The question is which of 10 single layers has an electron affinity of 2.6 eV, within 0.1 eV. The electron affinity is calculated for one candidate at a time with PBEsol+D3 in GPAW 26.7.0.

The band gap of each candidate, known from earlier calculations, is listed in the table below.

```
candidate,band gap (eV)
GaTe,1.57
BN,4.64
CdCl2,4.01
InTe,1.71
GaN,2.04
ZnO,0.72
InS,1.93
SnS2,1.53
SnSe2,0.73
GaInSeS,1.39
```

The candidates were chosen with the help of a trend seen in earlier results for single layers: where the band gap is larger, the electron affinity is mostly smaller.

SnS2 is calculated first, and its electron affinity comes out as 5.2 eV. Too high a value is found, so the search moves to a larger band gap. For BN, with 4.64 eV, 1.3 eV is obtained. Following a straight line through the last two results, a band gap of about 3.60 eV should fit. CdCl2, with 4.01 eV, is the nearest remaining and gives 3.8 eV. Search outcome: no match. According to the guiding rule and the values computed so far, the wanted crystal should have a band gap in the range 4.01 eV to 4.64 eV. No candidate left untested falls within this range. The closest value, 3.8 eV, was given by CdCl2.